The objective was a Debye temperature of 326.0 K, within 20.0 K, from one of 14 crystals that contain indium. Candidates were calculated one after another in UPET with PET-MAD-S 1.6. Previously calculated volumes per atom of the candidates are listed below.

```
candidate       structure  volume per atom (Å³)
Ba3Al2In2            Immm                 36.69
In2MoB2              Imm2                 15.57
Sc2AlIn3N6           C2/m                 11.42
Al2Ga3InN6             Pm                 11.68
In4Cu                Ccce                 23.19
Al7Ga2InSb6As4         Pm                 27.21
Y2In3N5              Immm                 13.44
BaIn2P2          P6_3/mmc                 28.09
InSbAsP              Pmm2                 24.13
Y2ScInN4             C2/m                 13.30
InAlN2              P-4m2                 12.77
In6SbAs3P2             Cm                 28.46
VInSi2O8            I-4m2                 10.14
Al3In3Sb4P2          P3m1                 28.96
```

Previous results for crystals that contain indium had shown that a larger volume per atom was mostly accompanied by a lower Debye temperature, and the next pick was based on this. The search started with Al7Ga2InSb6As4, which gave 288.2 K. With the result too low, the search moved to a smaller volume per atom: InSbAsP (24.13 Å³), which gave 218.8 K. Against expectation from the volume per atom, the result for InSbAsP moved away from the target. The search was continued. To bring the value up, a smaller volume per atom was needed. In2MoB2, at 15.57 Å³, was calculated and returned 325.6 K. This crystal satisfied the criterion, and the search was closed.